A crystal with the target elastic constant C12 among crystals of space group I4/mmm

Which of these 9 crystals of space group I4/mmm has an elastic constant C12 of 30 GPa, within 4 GPa? I answered this with SevenNet-l3i5+D3(BJ) calculations in SevenNet, one candidate after another.

Earlier calculations give the following mean nearest-neighbour distance for the candidates:

```
candidate,mean nearest-neighbour distance (Å)
Sr4Sb2O,2.82
HgCl,2.47
Cs2SnI4Br2,3.06
Zr4HfO10,2.21
HgF,2.19
Li2MgSb2O7,2.02
HgBr,2.60
Sc4AlN5,2.12
HgI,2.73
```

Among crystals of space group I4/mmm, a larger mean nearest-neighbour distance has mostly gone with a lower elastic constant C12 in earlier results, so I let that guide which candidate to try.

For Li2MgSb2O7, the first candidate, I get 69 GPa.

Too high, so I move to a larger mean nearest-neighbour distance and pick Zr4HfO10 (2.21 Å). The result is 228 GPa.

With Zr4HfO10 the value went the wrong way, contrary to the rule of thumb. The mean nearest-neighbour distance alone does not decide it, and I go on. To bring the value down I go to a larger mean nearest-neighbour distance: Cs2SnI4Br2 at 3.06 Å gives 8 GPa.

That is too low, so I take a crystal with a smaller mean nearest-neighbour distance: Sr4Sb2O, with 2.82 Å. It gives 30 GPa.

This is the crystal I was looking for.